**Which of the crystals that contain magnesium has the wanted band gap**

We have 16 crystals that contain magnesium. We want one whose band gap is 4.57 eV, give or take 0.20 eV. Candidates are calculated one by one with LDA in the unnamed plane-wave code. The table below gives the known mean atomic mass of each candidate.

| candidate | mean atomic mass (u) |
|---|---|
| Mg2NbN3 (Cmcm) | 30.6 |
| ScAlMgO4 (R3m) | 22.9 |
| MgS (CsCl type) | 28.2 |
| CaMg (R-3m) | 32.2 |
| Mg2Sn (Fm-3m) | 55.8 |
| MgH2 (rutile) | 8.8 |
| Ca3Mg (P-6m2) | 36.1 |
| Mg3Si4H2O12 (P-1) | 18.1 |
| MgPH6NO5 (Pmn2_1) | 11.1 |
| MgO (rock salt) | 20.2 |
| MgTe (rock salt) | 76.0 |
| MgB2 (P6/mmm) | 15.3 |
| MgF2 (Pa-3) | 20.8 |
| MgO (P6_3/mmc) | 20.2 |
| MgO (P-1) | 20.2 |
| BaMgSbF (P4/nmm) | 75.6 |

Earlier work on crystals that contain magnesium helps here. In those crystals, the band gap mostly falls as the mean atomic mass rises. So we pick candidates accordingly.

The first candidate is MgF2. Its band gap comes out at 7.10 eV.

This is above the target. Next comes Ca3Mg, whose mean atomic mass is higher: 36.1 u. It gives 0.00 eV.

A straight line through the last two results puts the target at a mean atomic mass of about 26.3 u. Of the candidates left, MgS comes nearest, at 28.2 u, and it gave 0.00 eV.

A lower mean atomic mass should bring the value up. So we try ScAlMgO4, at 22.9 u. The result is 4.48 eV.

That matches 4.57 eV. The search ends after four runs.